**How to screen crystals of space group P222_1 for a target band gap**

This search goes through 12 crystals of space group P222_1 to find one with a band gap of 1.4 eV, within 0.1 eV. The band gap is calculated with r2SCAN in VASP, one candidate at a time.

Earlier calculations give the volume per atom of each candidate, listed in the table below.

| candidate | volume per atom (Å³) |
|---|---|
| AlGaCu2Se4 | 21.72 |
| Li2ScInS4 | 22.84 |
| ScInAg2S4 | 24.38 |
| GaInAsP | 24.16 |
| Mg4HfTiS8 | 20.78 |
| CdHgAs4 | 25.77 |
| MgCdGe2As4 | 24.96 |
| GeSnS4 | 26.35 |
| Mg4HfTiO8 | 11.14 |
| AlGa2InSb4 | 24.52 |
| Mg4HfTiSe8 | 24.11 |
| InTlCu2Se4 | 25.15 |

Here a trend helps: among crystals of space group P222_1, a larger volume per atom mostly goes with a smaller band gap, according to earlier results. This guides which candidate to try next.

Starting with AlGaCu2Se4, the calculation yields 1.0 eV. This is too low, so a crystal with a smaller volume per atom is taken next: Mg4HfTiS8, with 20.78 Å³. It gives 1.4 eV. This crystal matches the target, which ends the search after two runs.